This search goes through 16 crystals of space group Cm to find a transverse speed of sound of 5.89 km/s, within 0.20 km/s. We calculate the transverse speed of sound with PET-OMat-S in UPET for one crystal at a time. The table below lists the mean nearest-neighbour distance of every candidate, taken from earlier calculations.

\begin{tabular}{lr}
\hline
candidate & mean nearest-neighbour distance (Å) \\
\hline
CdCu2PbTeS3 & 2.4216 \\
Al3GaIn4N8 & 1.9857 \\
Al4Ni4CuIr & 2.4731 \\
ZnCdHg4S6 & 2.4910 \\
Al6As5P & 2.4419 \\
Ta3Si5Ge & 2.6933 \\
CrAlB3 & 1.9452 \\
MgMnO2 & 2.0227 \\
Cd4Te2SeS & 2.7042 \\
ZrTi6C2N5 & 2.1118 \\
ZnIn2Te3Se & 2.6348 \\
Si9C & 2.1878 \\
Nb3WC2 & 2.1665 \\
Al3GaB2As4P2 & 2.2153 \\
InB5P6 & 2.0091 \\
Zn3CdHgTe5 & 2.7170 \\
\hline
\end{tabular}

The choice follows a trend from earlier results for crystals of space group Cm: those with a larger mean nearest-neighbour distance mostly have a lower transverse speed of sound.

Starting with Al4Ni4CuIr, we find a transverse speed of sound of 2.62 km/s.

The value falls short, so the search moves to a smaller mean nearest-neighbour distance. CrAlB3, at 1.9452 Å, returns 5.92 km/s.

So the search ends here, with the crystal it looks for.